Task: among 10 chlorine-doped crystals, identify one whose substitution energy is 4.851 eV to within 0.100 eV. The substitution energy is obtained with PBEsol calculations in VASP 6.6.1, one crystal at a time.

From earlier calculations, the changes in volume per atom of the candidates are as follows.

| candidate | crystal structure | defect | change in volume (%) |
|---|---|---|---|
| PdTe2 | CdI2 type | Cl-doped, +0.8% biaxial strain in the (0001) plane, cell of 27 atoms | 0.0 |
| LiBO2 | P2_1/c | Cl-doped, cell of 32 atoms | 7.1 |
| PbO2 | rutile | Cl-doped, cell of 24 atoms | 4.9 |
| TiSn3Se2S6 | Cm | Cl-doped, cell of 24 atoms | 0.0 |
| CdS | zinc blende | Cl-doped, cell of 32 atoms | 1.8 |
| ZnS | zinc blende | Cl-doped, cell of 32 atoms | 2.5 |
| SnO2 | P4_2/mnm | Cl-doped, cell of 24 atoms | 6.4 |
| CdSn2Te2Se | P3m1 | Cl-doped, cell of 24 atoms | 0.7 |
| Pb4Se3S | P4/mmm | Cl-doped, cell of 32 atoms | 0.3 |
| MgZn3O4 | P3m1 | Cl-doped, cell of 32 atoms | 4.4 |

For chlorine-doped crystals, earlier results show the substitution energy is mostly higher where the change in volume per atom is larger. That points the way.

We begin with Cl-doped PbO2, which gives 0.600 eV.

The result is too low, so a crystal with a larger change in volume per atom comes next: Cl-doped LiBO2, with a change in volume per atom of 7.1 %. It gives 4.803 eV.

This is the crystal we were looking for, so the search ends here.